A screen of crystals that contain phosphorus by estimated Vickers hardness

This brief searches 12 crystals that contain phosphorus for one whose estimated Vickers hardness is 2.93 GPa, to within 0.10 GPa. Each candidate is calculated in turn with PET-OMat-S, using UPET 0.3.1.

The volume per atom of each candidate is known from earlier calculations and is listed below.

\begin{tabular}{lrr}
\hline
candidate & structure & volume per atom (Å³) \\
\hline
Al4In2AsP5 & P3m1 & 23.05 \\
Al5As2P3 & Cm & 21.88 \\
Al3Ga2In3As2P6 & P1 & 23.50 \\
In4Sb2PN & Pmm2 & 27.77 \\
Al3InP2N2 & Pm & 16.25 \\
Ga3In2As4P & I-4m2 & 25.48 \\
AlGa6As4P3 & R3m & 22.48 \\
AlGa3In4As4P4 & P1 & 24.98 \\
Al5GaAs3P3 & Cm & 22.16 \\
In5Sb4P & R3m & 34.47 \\
Al5GaAs3P3 & P3m1 & 22.18 \\
AlInP2 & P3m1 & 23.50 \\
\hline
\end{tabular}

Within crystals that contain phosphorus, those with a larger volume per atom have mostly shown a lower estimated Vickers hardness in earlier results, and this guides the search.

1. First in line is In5Sb4P, with a calculated value of 2.77 GPa.
2. Since the value is too low, we turn to In4Sb2PN, with a smaller volume per atom of 27.77 Å³. The result is 2.94 GPa.

The result is close enough to 2.93 GPa, so this crystal is the one the search was looking for.